# Reaching a target mean nearest-neighbour distance in CoNiSiGe (Pmm2) by adjusting the biaxial strain in the (010) plane

We want to find the biaxial strain in the (010) plane at which CoNiSiGe (Pmm2) has a mean nearest-neighbour distance of 2.291 Å, give or take 0.004 Å. To find it, we run PBEsol calculations in VASP 6.6.1. The available settings are limited to -2.4, -1.2, 0, +1.2 and +2.4 %.

Starting at 0 %, the result is 2.352 Å.
Our current value is too high, and stretching a crystal usually moves its atoms apart. The search therefore moves to −2.4 %, which gives 2.294 Å.
That is within the tolerance, so the search ends here.